**Finding the biaxial strain in its plane that gives GaIn3S4 (single layer) a target band gap**

Using PBE+D3 in SIESTA, the biaxial strain in its plane was adjusted from run to run to bring the band gap of GaIn3S4 (single layer) to 2.15 eV, within 0.02 eV. All structures were relaxed with PBEsol in an earlier step, and were not relaxed again for these calculations. The available settings are limited to -1, -0.5, 0, +0.5 and +1 %.

Run 1 is at 0 % and gives 2.09 eV.

The result is under the target, but one run alone gives no direction. At −0.5 %, the value is 2.16 eV.

As this is close enough to the target of 2.15 eV, no further runs were needed.